The aim is to find the shear strain between [1-100] and [11-20] at which the mean nearest-neighbour distance of AlN (wurtzite) reaches 1.882 Å, within 0.001 Å. This is determined by calculations with r2SCAN in the unnamed code. Runs can be performed at 0, +1.5, +3 and +4.5 %, and at no other setting.

The first run, at +1.5 %, gives 1.885 Å. The result exceeds the target. To establish the direction, a second run is made at +3 %. It gives 1.882 Å. This is within the tolerance, and the search was stopped after two runs.